I am searching 8 crystals that contain arsenic for a band gap of 1.37 eV, within 0.05 eV, calculating one candidate at a time with r2SCAN in VASP 6.6.1. I used structures relaxed beforehand with PBEsol.

Candidates with their mean atomic mass, known in advance:

| candidate | mean atomic mass (u) |
|---|---|
| Ta5NbAs2P4 (Cm) | 106 |
| In2BAsP2 (I-4m2) | 63 |
| FeAs2 (Pnnm) | 69 |
| Ga3As2P (I-4m2) | 65 |
| In2BAs3 (P3m1) | 78 |
| Al5Sb2As3 (Cm) | 60 |
| SrPd2As2 (I4/mmm) | 90 |
| Al5Sb3AsP (R3m) | 61 |

I go by a trend among crystals that contain arsenic: a higher mean atomic mass usually comes with a smaller band gap.

For Ta5NbAs2P4, the first candidate, the result is 0.00 eV.

To bring the value up I chose Ga3As2P, whose mean atomic mass of 65 u is lower. Its result is 1.38 eV.

Close enough to 1.37 eV. This is the one.